### Locating the biaxial strain in the (001) plane at which Mg2Cd2Te3Se (Fmm2) attains a prescribed mean nearest-neighbour distance

This section follows a search for the biaxial strain in the (001) plane that gives Mg2Cd2Te3Se (Fmm2) a mean nearest-neighbour distance of 2.686 Å, within 0.001 Å, the mean nearest-neighbour distance being calculated with PBEsol in VASP. At our disposal are runs at the settings 0, +0.8, +1.6 and +2.4 % and at no others, and it is within this set that the answer has to be found.

At 0 %, the starting point, the result is 2.679 Å. It is known that stretching a crystal usually moves its atoms apart. With the current value too low, this fixes the side on which the search must continue, and the run with +1.6 % returned 2.687 Å. The value is within the tolerance, so the search stops at this point.